Finding the biaxial strain in the (0001) plane that gives Lu (hcp) a chosen basal-plane phonon-limited resistivity at 300 K

We want the biaxial strain in the (0001) plane at which Lu (hcp) has a basal-plane phonon-limited resistivity at 300 K of 71.74 μΩ cm. A deviation of up to 0.80 μΩ cm is acceptable. The calculations use r2SCAN in the unnamed plane-wave code. Only the settings 0, +1, +2 and +3 % are open to us.

The first run, at 0 %, gives 73.38 μΩ cm. The search starts at the edge of the range of settings. That first value is already too high. So every remaining candidate lies on one side. Next comes +1 %. The result is 69.40 μΩ cm. The target of 71.74 μΩ cm is bracketed by 0 % and +1 %. There is no setting between these two. Neither result is within the tolerance. We report 0 % as closest, with 73.38 μΩ cm. A straight line between the two results hits the target at roughly +0.4 %.